Aim of this experiment: find the pressure that brings the minimum direct gap of Sc2O3 (R-3c) to 5.105 eV (tolerance 0.005 eV). Method: r2SCAN, as implemented in Quantum ESPRESSO. Structural relaxation was done beforehand, with PBEsol. Keep in mind that calculations are possible at 0, 2, 4 and 6 GPa and at no other settings.

The first run, at 0 GPa, gives 5.003 eV. The first run used a setting at one end of the available range, and its result came out too low. Only settings on one side are left to try, so the next run uses 4 GPa. It gives 5.071 eV. Drawing a straight line through the last two results, we expect the target near 6.0 GPa. The closest setting we can use is 6 GPa. It gives 5.102 eV. The target is reached within the tolerance after three runs, and the search is complete.